The task here is to find, among 11 crystals that contain oxygen, a crystal whose effective electron mass is 0.589 mₑ within 0.030 mₑ. Each candidate is calculated in turn with WC in FLEUR. These calculations start from structures relaxed with r2SCAN, not with the method used for the properties themselves. As a starting point, earlier calculations supply the band gap of each candidate, summarised below.

```json
[
  {"candidate": "HfTiPb2O6 (R3m)", "band gap (eV)": 2.543},
  {"candidate": "SrMgTi2O6 (Fm-3m)", "band gap (eV)": 1.921},
  {"candidate": "Ba2TaBiO6 (R-3)", "band gap (eV)": 2.511},
  {"candidate": "SnO2 (P4_2/nmc)", "band gap (eV)": 1.040},
  {"candidate": "CaZn2O3 (I-4m2)", "band gap (eV)": 1.403},
  {"candidate": "ZrO2 (P4_2/nmc)", "band gap (eV)": 3.993},
  {"candidate": "HfTiO4 (R-3m)", "band gap (eV)": 1.476},
  {"candidate": "CaZnO2 (P-4m2)", "band gap (eV)": 1.147},
  {"candidate": "Sc2AlAg3O6 (C2/m)", "band gap (eV)": 1.864},
  {"candidate": "LaLuO3 (R-3c)", "band gap (eV)": 3.783},
  {"candidate": "Li3BrO (Pm-3m)", "band gap (eV)": 4.329}
]
```

Among crystals that contain oxygen, a larger band gap mostly goes with a larger effective electron mass, as earlier results show. This tells us which candidates to try first. For ZrO2, the first candidate, the calculation yields 0.780 mₑ. To bring the value down, the next candidate is LaLuO3, with a smaller band gap, namely 3.783 eV. Its result is 0.595 mₑ. With this value inside the tolerance, the search is complete after two runs, and this crystal is the one sought.